The band gap of WS2 (P6_3/mmc) should come to 1.211 eV, give or take 0.020 eV. We vary the pressure and compute the band gap with HSE06+D3(BJ) in VASP. All crystal structures had been relaxed with r2SCAN+D3(BJ) before these calculations. We can only run the calculations at 0, 2, 4 and 6 GPa.

At 4 GPa, the first run gives 1.299 eV. That is too high. We need a second point to see the trend and choose 2 GPa. The result is 1.413 eV. The linear estimate is about 5.5 GPa. We use 6 GPa, the nearest setting, and obtain 1.205 eV. The value is close enough. The search ends after three runs.

The runs appear below in the order in which they were done.

| pressure (GPa) | band gap (eV) |
|---|---|
| 4 | 1.299 |
| 2 | 1.413 |
| 6 | 1.205 |